Target mean nearest-neighbour distance of Sr2TiSnO6 (Fm-3m): determination of the strain along [110] under uniaxial stress

Target: a mean nearest-neighbour distance of 2.1396 Å for Sr2TiSnO6 (Fm-3m), within 0.0010 Å, set by strain along [110] under uniaxial stress. Runs use PBE in Quantum ESPRESSO. The accessible settings are limited to -2.4, -1.6, -0.8 and 0 %.

The first run, at 0 %, gives 2.1472 Å. With the value too high and given that stretching a crystal usually moves its atoms apart, the next run uses −0.8 %. It gives 2.1400 Å. At −0.8 %, 2.1400 Å meets the target of 2.1396 Å, after two runs.